This search looks for an effective electron mass of 0.200 mₑ, within 0.010 mₑ, among 12 crystals that contain magnesium, calculating one candidate at a time with r2SCAN+D4 in the unnamed plane-wave code. The band gap of every candidate is known from earlier calculations:

```
candidate    structure  band gap (eV)
Mg6Se5S          P-62m            3.3
Mg6SeS5          P-62m            3.9
Mg5SeS4            R3m            3.5
Mg2CdHg2Te5       C222            1.1
Mg4ZnCdSe6        P3m1            2.1
CaMg5N4             C2            1.7
CaMg2N2          P-3m1            2.8
MgSbSe3            R-3            1.3
MgZnGaAgS4         I-4            2.5
Li2MgSiS4       Pmn2_1            3.8
CaMg2Sb2         P-3m1            1.2
MgZnAlCuTe4        I-4            1.9
```

Earlier results for crystals that contain magnesium show that a larger band gap mostly goes with a larger effective electron mass. This guides the choice.

The first candidate is Mg2CdHg2Te5, with an effective electron mass of 0.102 mₑ.

The value falls short of the target, which points to a larger band gap. CaMg5N4, with 1.7 eV, gives 0.206 mₑ.

With this result, the crystal sought is found after two runs.